Target electron affinity within films with (001) faces

Target: an electron affinity of 4.458 eV, within 0.100 eV, among 9 films with (001) faces. Candidates are run one by one with r2SCAN in VASP 6.6.1. The geometries come from an earlier relaxation with PBEsol.

The band gap of each candidate, known from earlier calculations:

```
candidate     crystal structure                     film  band gap (eV)
CaTe(001)             rock salt                   18.9 Å            2.0
CO2(001)               P4_12_12                    5.6 Å            6.0
CaO(001)              rock salt                    7.2 Å            3.3
CsAgCl2(001)                  –  11 Å, Ag at the surface            3.3
GeO2(001)                rutile                    5.8 Å            2.9
MgF2(001)                rutile                   10.7 Å            6.9
NaBr(001)             rock salt                    8.9 Å            5.1
OsSe2(001)                 Pa-3                   11.9 Å            0.3
RuSe2(001)                 Pa-3                   11.9 Å            0.6
```

The choice is guided by earlier results for films with (001) faces: where the band gap is larger, the electron affinity is mostly smaller.

1. CsAgCl2(001) is run first and yields 2.260 eV.
2. To bring the value up, OsSe2(001) follows, whose band gap of 0.3 eV is smaller. Result: 4.686 eV.
3. On a straight line through the last two points, the target lies near a band gap of 0.6 eV. RuSe2(001) (0.6 eV) is nearest and yields 4.523 eV.

This is the crystal that was sought, and the search ends.